This section describes a search for the strain along [001] under uniaxial stress that brings the transverse strain of SiO2 (I4_1/amd) to -0.36 %, with a tolerance of 0.05 %. All runs use PET-MAD-S 1.6 in UPET. No setting other than -2, -1, +1 and +2 % can be used in a run.

The first run is made at +2 % and gives -0.49 %.

The value obtained so far is too low. Since a crystal that is stretched in one direction usually shrinks across it, the next run is made with -1 %, which gives 0.23 %.

The last two runs are joined by a straight line, which meets the target at roughly +1.5 %. A run at +1 %, the nearest available setting, yields -0.25 %.

The search is closed without a setting that meets the tolerance. For +1 % and +2 %, neighbouring settings, the results enclose the target of -0.36 %, but both miss it by more than allowed. +1 % gives the closer result, -0.25 %. From a linear fit through the two results, about +1.5 % is estimated for the target.